This search seeks the biaxial strain in the (001) plane at which the band gap of Ta2O5 (Pmm2) equals 2.018 eV within 0.008 eV, computed with LDA in VASP. Calculations are available only at -1.6, -0.8, 0, +0.8 and +1.6 %.

We begin at 0 % and obtain 1.959 eV.

Since the result is too low and a single run fixes no direction, -1.6 % is tried next and gives 2.038 eV.

Between -1.6 % and 0 % lies the target, and at -0.8 %, between them, the value is 2.000 eV.

No available setting reaches the target of 2.018 eV within tolerance. The results for the neighbours -1.6 % and -0.8 % lie on either side, with -0.8 % closest at 2.000 eV. A straight line between them meets the target at about -1.18 %.